For SiCO4 (Cmmm), the pressure is varied until the lattice parameter a equals 5.6384 Å within 0.0100 Å. All runs use LDA in Quantum ESPRESSO 7.5. The available settings are limited to 0, 5, 10, 15 and 20 GPa.

The first run is made at 0 GPa. Result: 5.8290 Å. So far the result is too high. It is known that pressure usually shortens the lattice parameters. The next setting was therefore 5 GPa, which gave 5.7452 Å. The last two runs, joined by a straight line, point to about 11.4 GPa. At 10 GPa, the nearest available, 5.6884 Å is obtained. A straight line through the last two runs reaches the target at about 14.4 GPa. The nearest available setting, 15 GPa, gives 5.6449 Å. The target is reached within the tolerance, and the search is stopped.